**Matching a target net spin moment per atom within crystals that contain platinum**

From 8 crystals that contain platinum, find one with a net spin moment per atom of 1.926 μB, to within 0.060 μB. Candidates are calculated singly with PW91 in SIESTA. The crystal structures were relaxed beforehand with another method, PBE.

Given data: the density of states near the Fermi level of every candidate, taken from earlier calculations.

```
candidate,structure,DOS within 0.2 eV of the Fermi level (states/eV per atom)
Ni3Pt,Cu3Au type,1.560
FePt,WC type,0.899
FeNiPdPt,Pmmm,0.796
FePt2Ir,Heusler,1.231
MnFe6Pt,Cmmm,0.863
MnFePt2,Pmmm,0.742
NiPt,R-3m,1.529
Ni2Pd2Pt3,R3m,1.662
```

For crystals that contain platinum, earlier results suggest that a higher density of states near the Fermi level mostly comes with a smaller net spin moment per atom. The candidates are picked with this in mind.

First comes FeNiPdPt. Its net spin moment per atom is 1.194 μB.

The result lies below the target, so MnFePt2, whose density of states near the Fermi level is lower at 0.742 states/eV per atom, is tried. It gives 1.933 μB.

That matches the target of 1.926 μB, and the search stops after two runs.